Which isotropic strain gives Ge (diamond) a pressure of 3.1 GPa? A deviation of up to 0.5 GPa is accepted. The pressure is calculated with PBE+D3(BJ) in the unnamed code. Runs are possible only at -2.94, -1.91, -0.89 and +0.52 %.

At −2.94 %, the result is 7.1 GPa. Current value: too high. Because compressing the lattice raises the pressure, we move to −0.89 %. Result: 1.8 GPa. Since the target falls between the values at −2.94 % and −0.89 %, −1.91 % comes next. This gives 4.2 GPa. Between −1.91 % and −0.89 % there is no further setting to try. Their results enclose 3.1 GPa but lie outside the tolerance. −1.91 % comes closest, with 4.2 GPa. Interpolating gives roughly −1.4 %.